The question is which pressure brings the lattice parameter c of LaVO4 (I4_1/amd) to 6.459 Å, within 0.003 Å. Calculations with LDA in CP2K answer it. The available settings are 0, 1.5, 3 and 4.5 GPa. No others can be run.

The first run, at 4.5 GPa, gives 6.424 Å. The value so far is too low. It is known that pressure usually shortens the lattice parameters. This points to 3 GPa. The run there gave 6.438 Å. Right direction, too small a step. The next setting is 1.5 GPa. It yields 6.451 Å. A straight line through the last two runs reaches the target near 0.6 GPa. The nearest available setting is 0 GPa. It gives 6.465 Å. The search ends without a match. The target of 6.459 Å lies between the results for 0 GPa and 1.5 GPa. Both results fall outside the tolerance. 0 GPa comes closest, with 6.465 Å. Linear interpolation puts the target at about 0.6 GPa.